**Which of the crystals that contain gallium has the wanted band gap**

Goal: find among 13 crystals that contain gallium one with a band gap of 1.26 eV within 0.10 eV. Candidates are calculated one after another using MS2 in VASP. Before these calculations, the geometries were relaxed with PBE.

The mean atomic mass is already known for every candidate:

| candidate | structure | mean atomic mass (u) |
|---|---|---|
| ScGaInN3 | P3m1 | 45.25 |
| Cs2Ga2TeS3 | P1 | 78.63 |
| Ga4Sb3As | Cm | 89.89 |
| Ga2In2SbP3 | Pm | 72.97 |
| AgGaS2 | I-42d | 60.43 |
| Ga4AsP3 | Cm | 55.84 |
| GaInBi2 | P4/mmm | 150.63 |
| Al2GaN3 | Cm | 27.62 |
| AlGaIn2O6 | P-6m2 | 42.23 |
| GaAlN2 | P3m1 | 31.18 |
| La2AlGaO6 | R-3 | 47.05 |
| GaAuTe2 | P4/nmm | 130.47 |
| GaInN2 | Cm | 53.14 |

Earlier results for crystals that contain gallium show a trend. Those with a higher mean atomic mass mostly have a smaller band gap. This guides the choice of the next candidate.

The search starts with GaAuTe2, which gives 0.00 eV.

The value is too low, so the search moves to a lower mean atomic mass. Ga4Sb3As has 89.89 u, and its result is 0.00 eV.

That is too low. Next comes a crystal with a lower mean atomic mass: AgGaS2, at 60.43 u. It gives 1.22 eV.

This is the crystal the search was for. The search ends.